### Crystals of three elements selected by elastic constant C33

Which of 8 crystals of three elements has an elastic constant C33 of 211 GPa, to within 10 GPa? The elastic constant C33 is obtained candidate by candidate from PET-MAD-S 1.6 calculations in UPET 0.3.1. The table below lists the mean nearest-neighbour distance of each candidate, taken from earlier calculations.

| candidate | structure | mean nearest-neighbour distance (Å) |
|---|---|---|
| HgPbSe2 | R-3m | 2.95 |
| TaWGe | P3m1 | 2.64 |
| Hf2Si3C5 | R3m | 1.94 |
| NaLiBr2 | P4/mmm | 2.87 |
| Pb2BrN | R-3m | 2.77 |
| In5As2P3 | R3m | 2.58 |
| CaLaSn | P6_3/mmc | 3.29 |
| Al4CuPt | R-3m | 2.51 |

In earlier work on crystals of three elements, crystals with a larger mean nearest-neighbour distance were mostly found to have a lower elastic constant C33. The search uses this tendency to select candidates.

Pb2BrN is taken first and gives 104 GPa. A result below the target calls for a crystal with a smaller mean nearest-neighbour distance. The next candidate, Al4CuPt (2.51 Å), gives 193 GPa. This is too low, so a crystal with a smaller mean nearest-neighbour distance is taken next: Hf2Si3C5, whose mean nearest-neighbour distance is 1.94 Å. It gives 357 GPa. The search ended without a match. The results so far and the rule that guided the search place the wanted crystal at a mean nearest-neighbour distance between 1.94 Å and 2.51 Å, but none of the untried candidates lies in that range. The closest result was that of Al4CuPt, at 193 GPa.